Determination of the biaxial strain in the (001) plane at which Si3Ge4Sn (P-43m) attains a specified in-plane stress

At which biaxial strain in the (001) plane does the in-plane stress of Si3Ge4Sn (P-43m) come to −2.033 GPa, to within 0.200 GPa? This is answered here by MACE-MPA-0 calculations using MACE. No settings other than -2, -1, +1 and +2 % are available for runs.

The first run, at +2 %, gives 1.795 GPa.

Because more stretching needs more tensile stress, a value that is too high indicates on which side the search should continue. Accordingly, −1 % is tried next, and −0.978 GPa is obtained.

On a straight line through the last two results the target lies near −2.1 %. This is approximated by −2 %, which gives −1.959 GPa.

The result agrees with the target, −2.033 GPa, to within the tolerance. The search is therefore stopped.